Among 9 crystals that contain lanthanum, we look for one with a minimum direct gap of 4.6 eV, within 0.2 eV, calculating each candidate separately with r2SCAN in the unnamed plane-wave code.

The table lists the volume per atom of each candidate, taken from earlier calculations.

| candidate | structure | volume per atom (Å³) |
|---|---|---|
| LaIn2BiO6 | R32 | 14.0 |
| LaAgSO | P3m1 | 22.1 |
| La2ScAlO6 | R3 | 13.4 |
| Ba2LaTaO6 | Fm-3m | 16.4 |
| LaScTa2Se8 | Cm | 28.1 |
| LaYAl2O6 | Imm2 | 10.6 |
| LaNbO4 | C2/m | 16.8 |
| SrLaAgTeO6 | F-43m | 14.2 |
| KLaHf2S6 | P4/mmm | 24.2 |

Earlier results for crystals that contain lanthanum show that those with a larger volume per atom mostly have a smaller minimum direct gap. This guides the choice of candidates. For SrLaAgTeO6, the first candidate, the calculated minimum direct gap is 0.7 eV. Since the value is too low, we turn to LaYAl2O6, with a smaller volume per atom of 10.6 Å³. The result is 4.7 eV. With this result, the search has found its crystal after two runs.